The aim is to find the shear strain between [110] and [001] for which BaSrHf2O6 (P4/mmm) has a minimum direct gap of 4.45 eV, to within 0.01 eV. Calculations with r2SCAN, carried out in VASP, serve this purpose. Results can be obtained at 0, +1.2, +2.4 and +3.6 %, and at no other settings.

A first calculation is carried out at 0 % and returns 4.53 eV.
The search began at the edge of the range of settings, where the computed value proved too high. All remaining candidates lie on a single side, and among them +1.2 % is examined next, with a result of 4.46 eV.
This agrees with the target within the tolerance, so no further calculation is required.